# Search among crystals of space group I4/mmm for a target mean nearest-neighbour distance

The question is which of 15 crystals of space group I4/mmm has a mean nearest-neighbour distance of 1.59 Å, within 0.04 Å. The mean nearest-neighbour distance is calculated for one candidate at a time with PBE in VASP 6.6.1. The mean atomic mass is already known for each candidate and is listed below.

```
candidate   mean atomic mass (u)
YSc2AlN4                    32.7
Cs5Sr2Sb3                  120.5
LaCo2Si2                    62.6
MnNi2Pd                     69.7
CsMn2B2                     52.9
CdCu2                       79.8
Sr2AgO4                     49.6
NaCuO                       34.2
Li2CN2                      10.8
TaAl2Cu                     74.6
Ge2Sn                       88.0
SrLi2Ta2S7                  57.3
CoNi4Si10                   38.3
W4N3                       111.1
Co2PtSi6                    53.5
```

Among crystals of space group I4/mmm, a higher mean atomic mass has mostly been found together with a larger mean nearest-neighbour distance in earlier results. The choice of the next candidate was guided by this.

A first calculation for MnNi2Pd yields 2.62 Å. The value lies above the target, and a candidate with a lower mean atomic mass is taken: Li2CN2 (10.8 u), which gives 1.57 Å. This crystal is therefore the one that was sought, and the search ends after two runs.